# On the strain along [111] under uniaxial stress required for a target density in In4Se3S (Pm-3m)

The question addressed here is at which strain along [111] under uniaxial stress the density of In4Se3S (Pm-3m) equals 5.911 g/cm³ to within 0.004 g/cm³. Calculations with PET-OMat-S in UPET 0.3.1 are used to answer it. The available runs are restricted to the settings -1.5, 0, +1.5 and +3 %.

At +1.5 %, the first run yields 5.942 g/cm³.

It is known that stretching a crystal usually lowers its density. With the present value too high, the appropriate next setting is +3 %, and it gives 5.910 g/cm³. The value is within the tolerance of the target, so the search stops here, after two runs in total.